This record asks which of 9 crystals of space group I-4m2 that contain antimony has a longitudinal speed of sound of 3.48 km/s, to within 0.07 km/s. The longitudinal speed of sound is calculated for one candidate at a time with PET-OMat-S in UPET. Known values of mean atomic mass for all candidates:

```
candidate   mean atomic mass (u)
Ga2InSb3                  103.26
Al6GaSb7                   77.42
Ga3SbP2                    65.48
GaB2SbAs2                  60.49
LiLaSb2O7                  45.58
Ga3In5Sb8                 109.83
B8Bi3SbAs4                 70.93
MnCoSb                     78.54
AlB2Sb2P                   53.85
```

Earlier work on crystals of space group I-4m2 that contain antimony suggests that their mean atomic masses and longitudinal speeds of sound mostly move in opposite directions, a higher mean atomic mass going with a lower longitudinal speed of sound. That guided the selection here.

The search begins with MnCoSb, whose longitudinal speed of sound comes out at 4.72 km/s. To bring the value down, a candidate with a higher mean atomic mass is needed. Ga3In5Sb8, whose mean atomic mass is 109.83 u, gives 3.47 km/s. Target reached: Ga3In5Sb8 gives 3.47 km/s, after two runs in total.